The pressure is varied until the lattice parameter b of Ga3InO6 (Cm), calculated with PBE in VASP, lies within 0.002 Å of 3.138 Å. Calculations are available only at 0, 2.5, 5 and 7.5 GPa.

A first run at 0 GPa yields 3.177 Å. 2.5 GPa comes next and gives 3.164 Å. It was chosen because the value so far is too high and pressure usually shortens the lattice parameters. A linear estimate from the last two runs puts the target near 7.5 GPa. The closest available setting is 7.5 GPa, which gives 3.139 Å. This is within the tolerance, so the search ends after three runs.